Here we search for one setting. What pressure brings the basal-plane phonon-limited resistivity at 300 K of NiSb (NiAs type) to 5.8 μΩ cm? We accept any result within 0.1 μΩ cm. The runs use the unnamed code with PBEsol. Keep in mind that we cannot pick any setting we like. Runs exist for 0, 5, 10, 15 and 20 GPa and nothing else.

We begin with a run at 0 GPa. It returns 8.2 μΩ cm.

The first run sat at the edge of the available settings. Its result was too high, so every remaining candidate lies on one side. We try 10 GPa and get 6.3 μΩ cm.

We are closer, yet not there. Going further, to 15 GPa, we get 5.7 μΩ cm.

The result lies within the tolerance. The search is over after three runs.